## Finding the biaxial strain in the (001) plane at which Sn4Te3Se (P4/mmm) reaches a target density

Finding the biaxial strain in the (001) plane at which the density of Sn4Te3Se (P4/mmm) is 6.291 g/cm³, within 0.030 g/cm³, took several r2SCAN calculations in VASP, which I describe below. Runs are possible only at -4.5, -3, -1.5 and 0 %, so that is the set of settings to choose from.

My starting point was -3 %, and the result there was 6.657 g/cm³. Since the value was too high and stretching a crystal usually lowers its density, the sensible next step was -1.5 %. It gave 6.465 g/cm³. Drawing a straight line through the last two results puts the target at roughly -0.1 %. The closest setting I could use was 0 %, and there the result was 6.280 g/cm³. Since this lies within the tolerance, the search was complete after three runs.